Using MACE-MPA-0 in MACE 0.3.16, we calculate the volume per atom of 13 crystals of space group P4/mmm one by one until a value of 17.25 Å³, within 0.20 Å³, is found. For all candidates, the mean atomic mass is known in advance, as given in the following table.

| candidate | mean atomic mass (u) |
|---|---|
| Ti3SnPb2O9 | 54.71 |
| TaNbRh6 | 111.41 |
| Fe6AuPt | 90.89 |
| TaAl2Rh | 84.46 |
| TaWGe2 | 127.51 |
| MnCo2Ni2Pt2Ru | 97.68 |
| Sr4TiNb2PbO12 | 49.17 |
| TiPt | 121.47 |
| BaSrZrSnO6 | 53.09 |
| Co5Si3Ge2 | 52.42 |
| Y2PBr3 | 74.75 |
| Sr3Ti2RuO9 | 40.24 |
| Ba4Sn5PbO15 | 63.60 |

For crystals of space group P4/mmm, earlier results indicate that the volume per atom is mostly larger when the mean atomic mass is higher. The search makes use of this.

The search begins with BaSrZrSnO6. Its volume per atom is 14.71 Å³. With the result below the target, we continue with Ba4Sn5PbO15, whose mean atomic mass is higher at 63.60 u. It gives 14.52 Å³. Against the expected trend, Ba4Sn5PbO15 moves the result away from the target, which shows that the mean atomic mass is not all that counts. We continue the search. Since the result is too low, the next candidate should have a higher mean atomic mass. We choose TaAl2Rh, with 84.46 u, and obtain 15.19 Å³. The value falls short of the target, so we turn to a higher mean atomic mass and calculate MnCo2Ni2Pt2Ru (97.68 u), which yields 13.07 Å³. The result for MnCo2Ni2Pt2Ru moved away from the target, against the rule of thumb, so the mean atomic mass is not all that counts. The search continues. With the result below the target, we continue with TiPt, whose mean atomic mass is higher at 121.47 u. It gives 15.85 Å³. The result lies below the target. Moving to a higher mean atomic mass, we calculate TaWGe2 (mean atomic mass 127.51 u) and find 17.11 Å³. No further crystals need to be examined, since this one meets the target within the tolerance.